### Pressure as a control on the mean nearest-neighbour distance of Al2InP3 (P3m1)

At which pressure would the mean nearest-neighbour distance of Al2InP3 (P3m1) come to 2.3415 Å, within 0.0030 Å? We answered this with PBE runs in VASP 6.6.1. Runs were possible only at 0, 2, 4, 6 and 8 GPa.

A first run at 0 GPa gave 2.4068 Å. 2 GPa came next and gave 2.3876 Å. It was chosen because the value had been too high and pressure usually brings the atoms closer together. From a straight line through the last two points, the target lay at about 6.8 GPa. The run at 6 GPa, the nearest setting, gave 2.3545 Å. A linear estimate from the last two runs put the target near 7.6 GPa, so we ran at 8 GPa, the closest setting available. It gave 2.3400 Å. This met the target of 2.3415 Å within the tolerance after four runs in total.